For WO3 (P4/ncc), I look for the biaxial strain in the (001) plane that brings the density to 6.812 g/cm³, with a tolerance of 0.020 g/cm³. Each run is a MACE-MPA-0 calculation in MACE. I can only run the calculation at the following settings: -2, -1, 0 and +2 %.

The first run, at 0 %, gives 6.700 g/cm³. My result is too low at this point. Since stretching a crystal usually lowers its density, the next setting should be -2 %. It gives 6.926 g/cm³. From the last two runs, a straight line suggests about -1.0 %. I take -1 %, the nearest available setting, which gives 6.811 g/cm³. This result lies within the tolerance of the target value, so no further run is needed.